Target: a surface energy of 1.27 J/m², within 0.02 J/m², among 12 films that contain phosphorus. Each candidate is calculated with SevenNet-0+D3(BJ) in SevenNet 0.13.0, one after the other.

Earlier calculations provide the mean nearest-neighbour distance for the candidates as follows.

```
candidate	crystal structure	film	mean nearest-neighbour distance (Å)
CaIn2P2(11-20)	P6_3/mmc	8.0 Å	2.6059
Ga2AsP(11-20)	R3m	3.9 Å	2.3576
InP(110)	zinc blende	12.5 Å	2.5307
Al4GaSb2P3(11-20)	R3m	8.1 Å	2.4230
Al2AsP(11-20)	P3m1	7.8 Å	2.3695
Al5As2P3(11-20)	R3m	7.9 Å	2.3538
AlGaInP3(010)	Cm	5.9 Å	2.3671
Al2Ga2InP5(100)	Imm2	7.8 Å	2.3544
BPS4(100)	I-4	7.9 Å	1.9274
Al2GaAsP2(010)	Imm2	5.9 Å	2.3460
BP(10-10)	wurtzite	13.9 Å	1.9208
NbPO5(100)	P4/nmm	16.1 Å	1.6125
```

In films that contain phosphorus, the surface energy is mostly lower when the mean nearest-neighbour distance is larger, as earlier results show. The search uses this trend to pick candidates. For Ga2AsP(11-20), the first candidate, the result is 0.76 J/m². To raise the result, the search moves to a smaller mean nearest-neighbour distance, choosing BPS4(100) (1.9274 Å). Its result is 0.57 J/m². The rule of thumb fails for BPS4(100), whose result is further from the target. Other factors besides mean nearest-neighbour distance play a part, and the search continues. With the value too low, NbPO5(100) follows, with a smaller mean nearest-neighbour distance of 1.6125 Å. It yields 1.28 J/m². With this value inside the tolerance, the crystal is the one sought, and the workflow finishes after three runs.